Which share of Ga replaced by Al gives GaSb (zinc blende) a density of 4.131 g/cm³? A result within 0.060 g/cm³ counts as a hit. Runs are made with PBE in GPAW 26.7.0. The runs are limited to 0, 25, 50, 75 and 100 %.

The first setting tried is 25 %. It yields 5.015 g/cm³. The result is above the target. We do not yet know the direction. A second run at 75 % gives 4.410 g/cm³. A linear estimate from the last two runs points to about 98 %. We take the nearest setting, 100 %. The result is 4.109 g/cm³. The tolerance is met. The search took three runs in total.